Which of the crystals that contain lead has the bulk modulus we are after?

Using PBE in the unnamed plane-wave code, we look for a crystal with a bulk modulus of 143 GPa, within 5 GPa, among 16 crystals that contain lead. The candidates are calculated one by one.

The following table shows the mean nearest-neighbour distance for all candidates, known from earlier calculations.

| candidate | mean nearest-neighbour distance (Å) |
|---|---|
| HfSi4PbN8 (P1) | 1.78 |
| TaAlPb2O6 (Amm2) | 2.08 |
| GaPb2SbO6 (P4/mmm) | 2.13 |
| ZrTi2Pb3O9 (P-3m1) | 2.11 |
| Pb2BrClF2 (P4mm) | 2.76 |
| NbPb2 (P6_222) | 3.03 |
| Li7Pb2 (Cmmm) | 2.80 |
| GePb4Te2Se3 (Cm) | 2.94 |
| BaAu2PbO4 (C2/m) | 2.11 |
| Ca2MgGe2Pb (P-4m2) | 3.01 |
| Ni3SnPbS2 (R-3m) | 2.37 |
| GeSnPbC (Pmm2) | 2.39 |
| PbGeO3 (R32) | 2.06 |
| Al2SnPbO6 (P4/mmm) | 2.02 |
| SnPb2S3 (P-3m1) | 2.97 |
| TaAlPb2O6 (Fm-3m) | 2.13 |

We pick candidates with one trend in mind. In earlier results for crystals that contain lead, a larger mean nearest-neighbour distance mostly came with a lower bulk modulus.

1. For Ni3SnPbS2, our first candidate, the calculation gives 61 GPa.
2. Since we are below the target, we move to a smaller mean nearest-neighbour distance and try HfSi4PbN8, with a mean nearest-neighbour distance of 1.78 Å. This gives 149 GPa.
3. We need a lower result, which points to a larger mean nearest-neighbour distance. Al2SnPbO6, with 2.02 Å, gives 164 GPa.
4. With Al2SnPbO6, the result moved the wrong way. The rule of thumb does not always hold, so other things besides the mean nearest-neighbour distance matter. The search continues. Since we are above the target, we move to a larger mean nearest-neighbour distance and try GaPb2SbO6, with a mean nearest-neighbour distance of 2.13 Å. This gives 144 GPa.

This lies within the tolerance of the target, so we have found our crystal.